At which share of Zn replaced by Cd does the mean nearest-neighbour distance of ZnSe (zinc blende) reach 2.68 Å, within 0.01 Å? PBE calculations in GPAW are used to find out. Runs are restricted to 0, 25, 50, 75 and 100 %, with no intermediate settings possible.

At 50 %, the first calculation yields 2.54 Å. With the value too low and only one point so far, the next calculation is placed at 75 %, which yields 2.57 Å. The last step did not go far enough. Continuing in the same direction to 100 % yields 2.68 Å. This is within the tolerance, so the search ends after three runs.